Target: band gap of 0.42 eV (tolerance 0.07 eV). Candidates: 12 crystals that contain tellurium. Method: PBE+U, VASP 6.6.1, one candidate per run. Earlier calculations give the following volume per atom for each candidate.

<table>
<tr><th>candidate</th><th>structure</th><th>volume per atom (Å³)</th></tr>
<tr><td>CaCuTeO</td><td>Pmmm</td><td>23.009</td></tr>
<tr><td>HgZnTe2</td><td>P3m1</td><td>33.008</td></tr>
<tr><td>ZnPbTe2</td><td>P3m1</td><td>37.149</td></tr>
<tr><td>Sn2TeS</td><td>P4/mmm</td><td>29.210</td></tr>
<tr><td>Ti4TeSe3</td><td>P-6m2</td><td>18.892</td></tr>
<tr><td>ZnCdTe2</td><td>P3m1</td><td>32.737</td></tr>
<tr><td>Cd2TeS</td><td>P-4m2</td><td>30.953</td></tr>
<tr><td>Eu2TeS</td><td>P4/mmm</td><td>32.270</td></tr>
<tr><td>NaMn2InTe4</td><td>I-42m</td><td>36.407</td></tr>
<tr><td>Ti4TeS3</td><td>P-6m2</td><td>16.979</td></tr>
<tr><td>MgMnTe2</td><td>P-4m2</td><td>34.186</td></tr>
<tr><td>MnCdTe2</td><td>Cm</td><td>35.001</td></tr>
</table>

For crystals that contain tellurium, earlier results indicate that the band gap is mostly larger where the volume per atom is larger. Candidates are selected accordingly. For CaCuTeO, the first candidate, the calculation gives 0.00 eV. This is too low, so a crystal with a larger volume per atom is next: Sn2TeS, with 29.210 Å³. It gives 0.00 eV. The value is too low. ZnCdTe2, whose volume per atom is larger at 32.737 Å³, is calculated next and gives 0.69 eV. A straight line through the last two results puts the target at a volume per atom of about 31.357 Å³. Of the candidates left, Cd2TeS comes nearest, at 30.953 Å³, and it gives 0.45 eV. This crystal is the one that was looked for.